Problem: determine the pressure that gives NbAlO4 (P-4m2) a lattice parameter a of 3.3374 Å ± 0.0030 Å. Method: PBEsol, as run in GPAW. For this question, the available settings are 0, 5, 10 and 20 GPa only.

We begin at 20 GPa, which yields 3.3033 Å. Result so far: too low. Physical basis for the next step: pressure usually shortens the lattice parameters. Next setting: 5 GPa, giving 3.3533 Å. From a linear estimate based on the last two runs, the target should be reached at roughly 9.8 GPa. The nearest available setting is 10 GPa, so the next run is made there. It gives 3.3354 Å. Since this value is within the tolerance, no further run is needed. In total, the search took three runs.